Locating the biaxial strain in the (0001) plane at which Nb4PC2S (P-6m2) reached the desired density

The search concerned Nb4PC2S (P-6m2): at which biaxial strain in the (0001) plane would its density be 6.85 g/cm³, within 0.02 g/cm³? It was carried out with PBE in VASP 6.6.1. Calculations could be performed at -2.4, -1.2, 0, +1.2 and +2.4 %, and at these settings alone.

At 0 %, the first calculation yielded 6.94 g/cm³. So far the result had been too high. It is known that stretching a crystal usually lowers its density. The search therefore moved to +2.4 %, and this gave 6.76 g/cm³. By a linear estimate through the last two points, the target lay at about +1.2 %. At +1.2 %, the nearest setting that could be used, the result was 6.85 g/cm³. Since the value was within the tolerance, the search concluded, having required three runs in all.